For CdS (wurtzite), we look for the strain along [11-20] under uniaxial stress that gives a volume per atom of 24.672 Å³, accepting a deviation of 0.008 Å³. The runs are done with GPAW 26.7.0 at the PBEsol level. Each run must use one of the settings 0, +1, +2 and +3 %. Other settings are not available.

We begin with 0 %, which yields 24.612 Å³. Known from physics: stretching a crystal usually gives it more volume. With the current value too low, the search moves to +2 % and obtains 24.731 Å³. From a linear estimate through the two most recent runs, the target should lie at about +1.0 %. The next run is at +1 %, the nearest available setting, and gives 24.675 Å³. The result is within the tolerance, which completes the search. In total we made three runs.